The question is which biaxial strain in the (110) plane brings the density of NiSi3P4 (I-42m) to 3.24 g/cm³, within 0.01 g/cm³. Calculations with PBEsol in VASP 6.6.1 answer it. The available settings are -0.75, 0, +0.75 and +1.5 %. No others can be run.

Starting at 0 % yields 3.21 g/cm³. The value so far is too low. It is known that stretching a crystal usually lowers its density. This points to -0.75 %. The run there gave 3.24 g/cm³. The result lies within the tolerance. No further runs are needed.